## Selection of a crystal with a target band gap from crystals of space group P1

Calculations with PBE in GPAW were performed for one candidate at a time, in order to identify among 11 crystals of space group P1 one whose band gap is 1.434 eV, within 0.100 eV. The crystal structures had previously been relaxed with LDA.

Known values of mean atomic mass for the candidates are given in the table.

```
candidate        mean atomic mass (u)
Mg3Zn5Te2Se6                    70.55
Zr2HfTiO8                       44.73
ScAl6Ga3In2P12                  42.39
TaGaO4                          52.44
Cs2Zn2B2AsP3O16                 32.39
Mg3ZnTeSe3                      62.85
Cs2Zn2B2As3PO16                 35.77
Y2AlGa2InN6                     45.26
Mg5Zn3Te2Se6                    65.42
Al2In10Sb10AsP                 105.24
CsZnBAsPO8                      34.08
```

The selection was guided by earlier results for crystals of space group P1, in which a higher mean atomic mass is mostly accompanied by a smaller band gap.

The search was begun with CsZnBAsPO8, for which 4.220 eV was obtained. Too high a result led to the choice of a crystal with a higher mean atomic mass, namely Mg5Zn3Te2Se6 (65.42 u), which yielded 1.768 eV. The two most recent results, joined by a straight line, point to a mean atomic mass of roughly 69.69 u. Mg3Zn5Te2Se6, with 70.55 u, is the nearest remaining candidate, and its calculation gave 1.385 eV. With this, the sought crystal was found after three runs in total.